Using PBEsol in SIESTA, I searched for the biaxial strain in the (0001) plane at which Co (hcp) has a density of 9.58 g/cm³, to within 0.02 g/cm³. The available runs cover -1.2, 0, +1.2 and +2.4 % and nothing in between.

I start at 0 % and get 9.41 g/cm³.

At this point the value was too low, and it is known that stretching a crystal usually lowers its density. Following that, I tried -1.2 %, which gave 9.57 g/cm³. That is within the tolerance, so I ended the search here after two runs.